The question here is at which biaxial strain in its plane the minimum direct gap of GaInSe2 (single layer) reaches 1.402 eV, within 0.030 eV. Calculations with PBEsol in GPAW answer it. Since the calculations can only be done at 0, +0.75, +1.5 and +2.25 %, the question really comes down to which of these settings gets closest.

At 0 %, the starting point, the result is 1.707 eV. Starting at an extreme setting has a useful consequence here: the value was too high, so every remaining candidate lies on the same side. The next run used +1.5 % and returned 1.487 eV. From the last two runs, a linear estimate gives about +2.08 %. Taking the nearest available setting, +2.25 %, the result is 1.355 eV. Neither +1.5 % nor +2.25 % gives a value within the tolerance, although the target of 1.402 eV lies between their results and they are adjacent settings. The closest is +2.25 %, with 1.355 eV. A linear estimate places the target at about +1.98 %.